### Finding the pressure that gives SiGeO4 (Fmmm) a chosen mean nearest-neighbour distance

We want to know at which pressure the mean nearest-neighbour distance of SiGeO4 (Fmmm) reaches 1.6299 Å, within 0.0020 Å. We answer this with rigid-ion Morse calculations in LAMMPS. Runs are available at 0, 3, 6 and 12 GPa and at no other settings.

A first calculation at 0 GPa returns 1.6441 Å. The value obtained so far is too high. Since pressure usually brings the atoms closer together, the next run uses 6 GPa, which gives 1.6193 Å.

Drawing a straight line through the last two points puts the target near 3.4 GPa. We run the closest available setting, 3 GPa, and obtain 1.6313 Å. That is within the tolerance, and the search stops here, after three runs in total.